# Which of the crystals of space group I-42m has the wanted formation energy

PBEsol calculations in the unnamed plane-wave code are used to find, among 12 crystals of space group I-42m, one with a formation energy of -0.73 eV/atom. A result within 0.10 eV/atom counts as a match. Candidates are calculated one by one. For each candidate, the mean nearest-neighbour distance is known from earlier calculations. The values follow.

```json
[
  {"candidate": "K2AlInTe4", "mean nearest-neighbour distance (Å)": 2.902},
  {"candidate": "Si2GeSn5", "mean nearest-neighbour distance (Å)": 2.646},
  {"candidate": "Zr2HfTiO8", "mean nearest-neighbour distance (Å)": 1.977},
  {"candidate": "SrCaTa2O6", "mean nearest-neighbour distance (Å)": 2.124},
  {"candidate": "KTl2AsO4", "mean nearest-neighbour distance (Å)": 2.087},
  {"candidate": "Mg2GaAgTe4", "mean nearest-neighbour distance (Å)": 2.685},
  {"candidate": "Zn2InCuS4", "mean nearest-neighbour distance (Å)": 2.313},
  {"candidate": "Ga4GeSb2Te", "mean nearest-neighbour distance (Å)": 2.530},
  {"candidate": "CdAg2SiSe4", "mean nearest-neighbour distance (Å)": 2.420},
  {"candidate": "ScAl2BiO6", "mean nearest-neighbour distance (Å)": 1.965},
  {"candidate": "CdCu2SnS4", "mean nearest-neighbour distance (Å)": 2.332},
  {"candidate": "KMg2GaS4", "mean nearest-neighbour distance (Å)": 2.415}
]
```

Earlier results for crystals of space group I-42m show that a larger mean nearest-neighbour distance mostly goes with a higher formation energy. This guides the choice of candidates.

1. First candidate: ScAl2BiO6, with a formation energy of -2.65 eV/atom.
2. The result is below the target. The next candidate should have a larger mean nearest-neighbour distance. CdAg2SiSe4, at 2.420 Å, gives -0.32 eV/atom.
3. Linear estimate from the last two results: mean nearest-neighbour distance of about 2.340 Å. Nearest remaining candidate: CdCu2SnS4, at 2.332 Å. Result: -0.45 eV/atom.
4. By a straight line through the last two results, the target lies at a mean nearest-neighbour distance of about 2.142 Å. Among those not yet calculated, SrCaTa2O6 is closest, with 2.124 Å. Its result is -2.92 eV/atom.
5. The last two points, joined by a straight line, reach the target near a mean nearest-neighbour distance of 2.308 Å. Zn2InCuS4 is the nearest candidate left (2.313 Å). It gives -0.67 eV/atom.

The search ends with this crystal, after five runs. Its result is within the tolerance.